Take BN (zinc blende). We change its strain along [110] under uniaxial stress until the uniaxial stress is -28.4 GPa, within 3.0 GPa. The calculations are PBE, done in VASP. The catch is that runs exist for -3, -1.5, +1.5 and +3 % and for nothing in between.

The search begins at +1.5 %, which gives 12.6 GPa.

Right now we are too high. From physics, more stretching needs more tensile stress. So the next run should use -3 %. That run gives -29.1 GPa.

This meets the target -28.4 GPa within the tolerance. No more runs are needed.

Exactly -28.4 GPa would lie near -2.92 %. That follows from interpolating between the runs.